**Tuning the shear modulus of WSiGe (Cm) by share of W replaced by Ta**

The question addressed is which share of W replaced by Ta gives WSiGe (Cm) a shear modulus of 139.02 GPa to within 2.00 GPa. The answer comes from a series of MACE-MPA-0 calculations in MACE 0.3.16. The available settings are 0, 25, 50 and 75 %, and runs at any other setting are not possible.

At 75 %, the starting point, the result is 115.12 GPa. With the starting setting at the edge of what is available and its result below the target, the search can only proceed in one direction. It moves to 50 %, where the calculation returns 131.67 GPa. The value approached the target but did not reach it, so the next run is made further along, at 25 %, giving 143.79 GPa. The settings 25 % and 50 % are neighbours among those available, and the target of 139.02 GPa lies between their results, yet neither result falls within the tolerance. The closest is 25 %, with 143.79 GPa. A straight line between the two results reaches the target at about 35 %.